Which of 10 crystals of three elements has a shear modulus of 74.38 GPa, within 3.00 GPa? The shear modulus is computed one candidate at a time with MACE-MPA-0 in MACE. Here are the candidates with their volume per atom, taken from earlier calculations:

| candidate | volume per atom (Å³) |
|---|---|
| NbMnC2 (P6_3/mmc) | 9.85 |
| Sr5TeSe4 (I4/m) | 32.54 |
| ThHf3Pd12 (P-3m1) | 16.83 |
| TiCdN2 (I-42d) | 14.11 |
| HfCrN2 (P4/mmm) | 10.37 |
| BaSrH4 (P4/mmm) | 18.78 |
| Hf3Nb2O10 (I4/mmm) | 10.79 |
| MnPdSi (P-62m) | 13.98 |
| MnFeNi (Fmm2) | 11.41 |
| CoNi3Sn4 (P2/m) | 17.51 |

For crystals of three elements, previous calculations show volume per atom and shear modulus mostly moving in opposite directions: a larger volume per atom, a lower shear modulus. The choice follows from that.

MnPdSi goes first and gives a shear modulus of 57.10 GPa.

As the value fell short of the target, HfCrN2, whose volume per atom is smaller at 10.37 Å³, was calculated next and gave 97.17 GPa.

By a linear estimate the target needs a volume per atom of about 12.42 Å³. I ran MnFeNi (11.41 Å³), the nearest remaining, and got 74.60 GPa.

MnFeNi meets the target with 74.60 GPa, against 74.38 GPa, after three runs.